Reaching a chosen minimum direct gap in K4TaSbO6 (P3) by adjusting strain along [0001] under uniaxial stress

The question here concerns K4TaSbO6 (P3): what strain along [0001] under uniaxial stress brings its minimum direct gap to 4.32 eV, give or take 0.01 eV? Calculations with HSE06@PBE, carried out in GPAW, provide the answer. The structures used here were not relaxed with the same method but had been relaxed beforehand with PBE. For this question we are restricted to runs at -4.5, -3, -1.5 and 0 %.

The search opens with a run at -1.5 %, and the result is 4.40 eV. So far the value is above the target. To learn which way to go, we make a second run at -3 %, and it returns 4.46 eV. A linear estimate from the last two runs places the target at roughly +0.5 %, so the next run is at the nearest available setting, 0 %. It gives 4.32 eV. Since this is within the tolerance, no further runs are needed, and the search ends after three runs.